In this exercise, the band gap of 12 crystals of space group Pmm2 that contain sulfur is calculated candidate by candidate with r2SCAN+rVV10 in VASP, until one is found at 1.264 eV within 0.060 eV. All structures entered the calculations in the form obtained from an earlier relaxation with PBE.

For all candidates, the mean atomic mass is known in advance. The values are as follows.

```
candidate     mean atomic mass (u)
Mg3CdTe3S                       75
Zn3CdTe2SeS                     84
Zn3CdTe3S                       90
Zn4Te2SeS                       78
CdHg3Te3S                      141
MgCd2SnS4                       62
Zn2Cd2Te2SeS                    90
ZnCd3Te2SeS                     96
CdPb3Te3S                      144
Cd4Te2SeS                      102
LiNbSO                          37
Pb8Te3Se3S2                    146
```

Earlier results for crystals of space group Pmm2 that contain sulfur show that those with a higher mean atomic mass mostly have a smaller band gap. This guides the choice of the next candidate.

The first calculation, for Mg3CdTe3S, yields a band gap of 1.871 eV. This is too high, so a crystal with a higher mean atomic mass is taken next: Cd4Te2SeS, with a mean atomic mass of 102 u. It gives 0.808 eV. Too low a value calls for a lower mean atomic mass. The next candidate is Zn4Te2SeS, at 78 u, and it yields 1.306 eV. This crystal is therefore the one sought, and the search ends here.